### Finding the biaxial strain in the (111) plane that gives SiC (zinc blende) the wanted in-plane stress

Calculations with VASP 6.6.1 at the PBEsol level are employed to determine the biaxial strain in the (111) plane at which the in-plane stress of SiC (zinc blende) equals 4.5 GPa within 0.6 GPa. Calculations are available only at -1, -0.5, +0.5 and +1 %, so the answer has to be drawn from these settings.

At −1 %, the initial calculation yields −6.2 GPa. The result so far was too low, and since more stretching needs more tensile stress, the next run used −0.5 %, which gave −3.0 GPa. On a linear estimate the target lies at about +0.67 %, and at +0.5 %, the nearest setting available, one obtains 2.9 GPa. The last two results, joined by a straight line, point to a setting of about +0.77 %. The nearest one, +1 %, gives 5.7 GPa. The search ended without a suitable setting. The target of 4.5 GPa lies between the results for +0.5 % and +1 %, which are neighbours among the available settings, but neither falls within the tolerance. The closer of the two is +1 %, with 5.7 GPa, and a straight line between the two results reaches the target at about +0.79 %.

All of the runs mentioned in this section appear in the table below, listed in the order they were performed.

| strain (%) | in-plane stress (GPa) |
|---|---|
| −1 | −6.2 |
| −0.5 | −3.0 |
| 0.5 | 2.9 |
| 1 | 5.7 |